Finding the right share of W replaced by Mo for a chosen band gap in WS2 (single layer)

For WS2 (single layer), the aim is a band gap of 1.71 eV, within 0.05 eV. The question is what share of W replaced by Mo gets there, and GFN1-xTB calculations in tblite answer it. Not every setting is open to calculation. Runs can be carried out at 0, 25, 50, 75 and 100 % only.

The search opens at 75 %, with a result of 1.46 eV. Since the result falls short and one run cannot tell the direction, another run at 100 % is made. The result is 1.24 eV. By a linear estimate from the last two runs, the target lies near 47 %. The run at 50 %, the nearest setting available, gives 1.69 eV. That meets the target within the tolerance, so no further runs are needed.